The task is to find one of 14 crystals that contain zirconium whose formation energy is -0.432 eV/atom, within 0.100 eV/atom. The formation energy is obtained from calculations with PBE in GPAW, made for a single candidate at a time.

For guidance we have the mean atomic mass of each candidate, which is known in advance and given in the following table.

```
candidate    structure  mean atomic mass (u)
ZrWPBr            Pmm2                  96.5
Zr4HgGeC2        P-6m2                  82.8
ZrHfN2           P-3m1                  74.4
ZrNbN2            R-3m                  53.0
ZrTiGe2O6         Amm2                  38.0
Zr2TiSiO8         C2/m                  32.2
Zr3Ti3In2C2       P4mm                  67.1
Zr2TiAl           R-3m                  64.3
ZrHfO4            R-3m                  55.6
ZrNbN2            P3m1                  53.0
Ca2Zr2Se5S        Amm2                  69.0
ZrHfTi2S8           Pm                  51.8
ZrPt3Si2Ge2         Pm                 109.7
Zr2Ge2PF          P4mm                  62.9
```

Earlier results for crystals that contain zirconium show that those with a higher mean atomic mass mostly have a higher formation energy as well, and this guides the choice among the candidates. Taking Ca2Zr2Se5S as the first candidate, we obtain a formation energy of -1.382 eV/atom. As the last result is too low, we move to ZrWPBr, whose mean atomic mass is higher at 96.5 u, and obtain -0.420 eV/atom. With this value inside the tolerance, the crystal in question has been found.